Setting the volume per atom of ZrPtS4 (C2/m) by variation of biaxial strain in the (100) plane

The aim is to find the biaxial strain in the (100) plane that brings the volume per atom of ZrPtS4 (C2/m) to 20.245 Å³, within a tolerance of 0.040 Å³. The calculations are carried out with PBE+D3(BJ) in VASP. The accessible settings are limited to -1.5, -0.75, 0, +0.75 and +1.5 %, and the answer is therefore confined to these values.

At 0 %, the result was 20.077 Å³. It is known that stretching a crystal usually gives it more volume. As the present value is too low, the search moved to +0.75 %, which gave 20.262 Å³. The result agrees with the target of 20.245 Å³ within the tolerance, so no further runs are needed. The search took two runs. Interpolation between the runs places exactly 20.245 Å³ near +0.681 %.